The aim here is to find the pressure that gives CdGeO3 (R-3c) a density of 7.44 g/cm³, within 0.03 g/cm³. All runs use PBEsol, in VASP. The available runs are limited to 0, 5, 10 and 20 GPa.

At 10 GPa, the first run gives 7.79 g/cm³. The next run uses 0 GPa and gives 7.44 g/cm³. This choice follows from the last result, which was too high, and from the fact that pressure raises the density. The result is close enough to the target. The search took two runs.